**Screening crystals that contain lutetium for a target maximum zone-centre phonon frequency without LO shift**

The question here is which of 11 crystals that contain lutetium has a maximum zone-centre phonon frequency without LO shift of 165.9 cm⁻¹, to within 20.0 cm⁻¹. I calculated the maximum zone-centre phonon frequency without LO shift of the candidates one after another with PET-OMat-S, using UPET.

The table below gives the known mean atomic mass of every candidate.

```
candidate   structure  mean atomic mass (u)
LuMgAl3In3      P-4m2                 78.09
LuAlO3       P6_3/mmc                 49.99
LuFeBi2O6          R3                 74.48
LuCrGe2          Cmcm                 93.06
LuYCo4          F-43m                 83.27
LuPd2          I4/mmm                129.27
LuScGaAu        F-43m                121.65
Lu2FeRuSi2      P-4m2                 93.84
LuNbC2           R-3m                 72.97
LuHg        CsCl type                187.78
CsRbLu2Se4       C2/m                110.53
```

I chose candidates using a trend seen in earlier results for crystals that contain lutetium: those with a higher mean atomic mass mostly have a lower maximum zone-centre phonon frequency without LO shift. The first candidate was LuCrGe2, for which I obtained a maximum zone-centre phonon frequency without LO shift of 333.6 cm⁻¹. Since the result is above the target, the next candidate was CsRbLu2Se4, with a higher mean atomic mass of 110.53 u. This gave 165.8 cm⁻¹. The crystal thus meets the criterion, and the search was complete after two runs.